So, for KMg4As2P (P4/mmm), we're looking for the pressure where the band gap comes out at 1.054 eV, within 0.010 eV. Each run is an LDA calculation in GPAW. Just so it's clear where the structures come from, they had been relaxed with HSE06 beforehand, not with the method used for these values. Before guessing, remember that the setting can only be 0, 1, 2, 3 and 4 GPa, because those are the runs we are able to do.

First we try 0 GPa, which gives 1.138 eV. Look at where we started: an end of the range, and the value was already too high. Only one direction is left, so we go to 2 GPa, which gives 0.989 eV. Put a straight line through the last two results and it crosses the target around 1.1 GPa. The closest setting on offer is 1 GPa, which gives 1.059 eV. So we are within the tolerance of the target and can stop here.